The question for AlGa4As5 (Imm2) is at which strain along [100] under uniaxial stress its mean nearest-neighbour distance reaches 2.4553 Å, within 0.0006 Å. We answer it with GFN1-xTB calculations in tblite 0.8.0. The calculations can only be run at the following settings: -2.25, -1.5, -0.75 and 0 %.

The first run, at -0.75 %, gives 2.4633 Å.

As stretching a crystal usually moves its atoms apart, and the present value is too high, the search moves towards -2.25 %. With this setting we obtain 2.4550 Å.

Since this lies within the tolerance, no further runs are needed. In total the search took two runs.

Between the runs, an interpolation places the exact value of 2.4553 Å at about -2.196 %.